## Electron affinity across films with (010) faces

Which of 10 films with (010) faces has an electron affinity of 3.3 eV, within 0.1 eV? Candidates are calculated one at a time with AM05 in SIESTA 5.4.2. The geometries used here come from an earlier relaxation with r2SCAN. From earlier runs, the band gap of each candidate is as follows.

```
candidate       crystal structure              film  band gap (eV)
Al4GaSb5(010)                Imm2            10.9 Å          0.599
ZnSiAsP(010)                   Cc            11.6 Å          0.812
Y2Si2O7(010)               P2_1/c            10.8 Å          4.362
Ta2O5(010)                   Pmmn            19.5 Å          0.899
OsP2(010)                    Pnnm            11.8 Å          0.541
Pb3TeSe2(010)                C2/c            13.2 Å          0.816
LiBO2(010)                 P2_1/c             6.6 Å          5.724
ZrTiO4(010)                P2_1/m             5.8 Å          3.975
Si2Ge3Sn(010)                Imm2  12.1 Å, H-capped          0.704
Ge2Sb2Te5(010)                 Cm            12.0 Å          0.499
```

Previous data on films with (010) faces link a larger band gap to a smaller electron affinity in most cases, and that steers which candidate comes next.

1. First candidate: ZnSiAsP(010), with an electron affinity of 4.4 eV.
2. The result lies above the target, so the search moves to a larger band gap. ZrTiO4(010), at 3.975 eV, gives 3.3 eV.

Found it. This crystal meets the tolerance after two runs.